## Finding the strain along [010] under uniaxial stress that gives Al4GaInP6 (C222) a chosen transverse strain

We seek the strain along [010] under uniaxial stress at which Al4GaInP6 (C222) has a transverse strain of 0.551 %, to within 0.050 %. The answer comes from SevenNet-l3i5 calculations run in SevenNet. No settings other than -1.5, -0.75, +0.75 and +1.5 % can be run.

The initial run is made at +0.75 % and gives −0.258 %. So far the value is too low. The relevant fact is that a crystal that is stretched in one direction usually shrinks across it. Accordingly, −0.75 % is tried next. Its result is 0.258 %. A linear estimate based on the two most recent runs gives about −1.60 %. The nearest setting available is −1.5 %, and the result there is 0.520 %. This lies within the tolerance of the target, and the search ends.